Searching crystals that contain tin for a wanted volume per atom

Take 11 crystals that contain tin. We look for a volume per atom of 24.746 Å³, with a tolerance of 0.100 Å³. We calculate one crystal after another with GFN1-xTB in tblite.

For each candidate, the mean atomic mass is already known. Here it is:

<table>
<tr><th>candidate</th><th>mean atomic mass (u)</th></tr>
<tr><td>SiGeSn (C2/m)</td><td>73</td></tr>
<tr><td>Si7Ge2Sn7 (P3m1)</td><td>73</td></tr>
<tr><td>SiGe5Sn2 (Ama2)</td><td>79</td></tr>
<tr><td>Si3Sn (Pm)</td><td>51</td></tr>
<tr><td>Si5Ge7Sn2 (Imm2)</td><td>63</td></tr>
<tr><td>Si9Sn (R3m)</td><td>37</td></tr>
<tr><td>Si4GeSn3 (P2)</td><td>68</td></tr>
<tr><td>GeSn (Imm2)</td><td>96</td></tr>
<tr><td>Si2GeSn (Pmm2)</td><td>62</td></tr>
<tr><td>SiGe5Sn2 (R3m)</td><td>79</td></tr>
<tr><td>Si5Ge2Sn (Amm2)</td><td>51</td></tr>
</table>

Earlier results for crystals that contain tin show a trend. Those with a higher mean atomic mass mostly have a larger volume per atom. We use this to guide the choice.

1. The first candidate is SiGeSn. Its volume per atom comes out at 25.731 Å³.
2. That is too high. So we want a crystal whose mean atomic mass is lower. We take Si5Ge7Sn2, with a mean atomic mass of 63 u. It gives 24.354 Å³.
3. Fit a line through the two latest results. It suggests a mean atomic mass of roughly 66 u. Among the rest, Si4GeSn3 is closest with 68 u. That gives 24.787 Å³.

That result falls inside the tolerance. The search ends here with this crystal, after three runs.